For Ga6P5N (C222), the biaxial strain in the (001) plane is sought at which the band gap equals 0.795 eV within 0.008 eV. The search uses PW91 as implemented in SIESTA. Structural relaxation was carried out separately, with PBE, before the present calculations were run. Calculations can be run only at the following settings: -1.2, 0, +1.2 and +2.4 %.

The first run, at 0 %, gives 0.773 eV. That is too low, but which way to go is not yet known from one run. A trial at +2.4 % gives 0.562 eV. Since the value moved further from the target, the next run goes the other way, to -1.2 %. The result is 0.793 eV. The result is within tolerance, which concludes the search.

A summary of the runs, in the order in which they were undertaken, is given in the following table.

```
strain (%)  band gap (eV)
0                   0.773
2.4                 0.562
-1.2                0.793
```